This section looks for a Drude plasma energy of 3.55 eV, to within 0.20 eV, among 13 crystals that contain molybdenum. The Drude plasma energy of each candidate is computed separately with PBEsol in VASP 6.6.1.

The table below lists the volume per atom of each candidate from earlier calculations.

| candidate | structure | volume per atom (Å³) |
|---|---|---|
| Ti2TaMo3 | P4/mmm | 15.7 |
| TiCu2Mo | P4mm | 13.7 |
| ZrNbMoC2 | R3m | 13.0 |
| NbPtMo2 | P4/mmm | 15.7 |
| VMoN | I4_1md | 11.0 |
| TaW2Mo | Cmm2 | 16.0 |
| AlRuMo2 | Heusler | 14.7 |
| TaMo3 | Fm-3m | 15.8 |
| WMo | P2_1/m | 15.5 |
| TaMo3 | Cmmm | 15.9 |
| WMoN | R3m | 11.9 |
| HfTaMo4 | Cmmm | 16.4 |
| TaMo3 | R-3m | 15.9 |

For crystals that contain molybdenum, earlier results indicate that the Drude plasma energy is mostly higher where the volume per atom is larger. The choice of candidates follows this.

We start with NbPtMo2, which gives 7.40 eV. The value is too high, so we turn to WMoN, whose volume per atom is smaller at 11.9 Å³. Its result is 4.69 eV. This is too high, so a crystal with a smaller volume per atom is next: VMoN, with a volume per atom of 11.0 Å³. It gives 3.55 eV. With a result inside the tolerance, this is the crystal sought, found after three runs.